**A crystal with the chosen ionisation energy among films that contain tin**

The question is which of 8 films that contain tin has an ionisation energy of 5.6 eV, within 0.1 eV. The ionisation energy is calculated for one candidate at a time with RPBE in GPAW. All structures had first been relaxed using PBE.

Below, the candidates are listed with their band gap, taken from earlier calculations.

```
candidate         crystal structure              film  band gap (eV)
SiSnC2(11-20)                P6_3mc             6.7 Å          0.572
GeSnO4(100)                    Cmmm             9.8 Å          0.589
Ge2Sn2Te3Se(010)                 Cm             4.3 Å          0.849
SiSn(0001)                    P-6m2  14.1 Å, H-capped          0.342
SnSiO4(100)                 P-42_1m             9.1 Å          1.932
ZnSnO3(100)                    C2/m            18.9 Å          0.670
SnPbTe2(110)                 P4/mmm            16.2 Å          0.372
SiGeSn2(11-20)                  R3m   4.3 Å, H-capped          1.820
```

Earlier results for films that contain tin show that those with a larger band gap mostly have a higher ionisation energy. This guides the choice of the next candidate.

SiSn(0001) is calculated first and gives 4.3 eV.

Below target. The next choice is Ge2Sn2Te3Se(010), with a larger band gap of 0.849 eV, giving 4.4 eV.

That is too low, so the next candidate should have a larger band gap: SiGeSn2(11-20), with 1.820 eV. It gives 4.8 eV.

Too low, so I pick SnSiO4(100), whose band gap is larger at 1.932 eV. Its result is 7.2 eV.

Summary after four runs: the search found no crystal. With 5.6 eV as the target, the search rule and the results in hand place the wanted band gap between 1.820 eV and 1.932 eV, and no remaining candidate has a value there. The closest result was 4.8 eV, for SiGeSn2(11-20).